The target is a maximum zone-centre phonon frequency without LO shift of 254.54 cm⁻¹, within 20.00 cm⁻¹, among 9 crystals of two elements. Each candidate's maximum zone-centre phonon frequency without LO shift is calculated in turn with vdW-DF in SIESTA.

Below is the mean nearest-neighbour distance of each candidate, taken from earlier calculations.

| candidate | structure | mean nearest-neighbour distance (Å) |
|---|---|---|
| Al4C3 | R-3m | 1.9913 |
| BaF2 | Pnma | 2.6753 |
| ScN | rock salt | 2.2788 |
| TiO2 | P4_2/mnm | 1.9763 |
| MgZn2 | cubic Laves | 2.7687 |
| CaF2 | Pnma | 2.3613 |
| CoSi | P2_13 | 2.3482 |
| TaN | WC type | 2.2555 |
| HfN | rock salt | 2.2966 |

In earlier results for crystals of two elements, the maximum zone-centre phonon frequency without LO shift was mostly lower where the mean nearest-neighbour distance was larger. I took this as the guide for the search. BaF2 comes first. The calculation gives 325.68 cm⁻¹. The value is too high, so a larger mean nearest-neighbour distance is needed. MgZn2, at 2.7687 Å, gives 240.34 cm⁻¹. This is the crystal in question. The search is finished after two runs.